## The biaxial strain in the (0001) plane at which GaCuS2 (R-3m) attains a prescribed strain normal to the plane

Calculations with LDA in SIESTA 5.4.2 are used to find the biaxial strain in the (0001) plane at which the strain normal to the plane of GaCuS2 (R-3m) matches 2.107 %, with a tolerance of 0.300 %. Runs were possible at -3, -1.5, +1.5 and +3 % only, and the discussion below is confined to these settings.

At +3 %, the initial calculation yields a value of −2.507 %.

At +1.5 %, the calculation gives −1.268 %. This setting was selected because the preceding value was too low and because a crystal that is stretched in a plane usually gets thinner across it.

From the last two runs, a linear estimate gives about −2.6 %. Of the available settings, −3 % lies closest, and it yields 2.640 %.

The results at −3 % and +1.5 % lie on either side of the target. Accordingly, −1.5 % is calculated next, giving 1.304 %.

The search ends without a setting that meets the tolerance. The settings −3 % and −1.5 % are adjacent, and their results enclose the target of 2.107 %, but both lie outside the permitted deviation. The closest result is that of −3 %, namely 2.640 %. Interpolating linearly between the two gives an estimate of about −2.4 %.